The question addressed here is at which biaxial strain in the (10-10) plane the volume per atom of MgCdSeS (P3m1) comes to 26.122 Å³ within 0.030 Å³. Calculations with PBE in the unnamed code provide the answer. Calculations are available only at the settings -2.4, -1.6, -0.8 and 0 %.

At 0 %, the initial run gives 26.349 Å³. The value obtained so far is too high. Since stretching a crystal usually gives it more volume, the next run uses -0.8 %, which gives 26.141 Å³. With the result inside the tolerance, the search is complete after two runs.